To find where the in-plane stress of Sr7CaTi8O24 (Pm-3m) comes to 3.2 GPa, within 0.4 GPa, we vary the biaxial strain in the (111) plane and calculate each setting with PBE in VASP. We can compute the crystal only at -1, -0.5, +0.5 and +1 %.

Starting at -0.5 %, we get -1.8 GPa. The current value is too low. It is known that more stretching needs more tensile stress, so the search shifts to +1 % and finds 3.4 GPa. This one is within the tolerance, and the search finishes. Between the runs, an interpolation puts the exact target of 3.2 GPa at about +0.942 %.